### The minimum direct gap of AlGaIn2P4 (R3m) as a function of pressure

We want to find the pressure at which the minimum direct gap of AlGaIn2P4 (R3m) comes to 1.381 eV, to within 0.006 eV, and use r2SCAN calculations in VASP 6.6.1 for this purpose. The calculations can only be run at the following settings: 0, 1, 2 and 3 GPa.

At 0 GPa, the starting point, the result is 1.249 eV. Since the first run, made at the end of the range, gave a value that was too low, every setting that could raise it lies on the same side. We take 2 GPa next and find 1.340 eV. The linear estimate from the last two runs is about 2.9 GPa. The nearest available setting is 3 GPa, and there the value is 1.379 eV. The result therefore meets the target of 1.381 eV within the tolerance, and we end the search.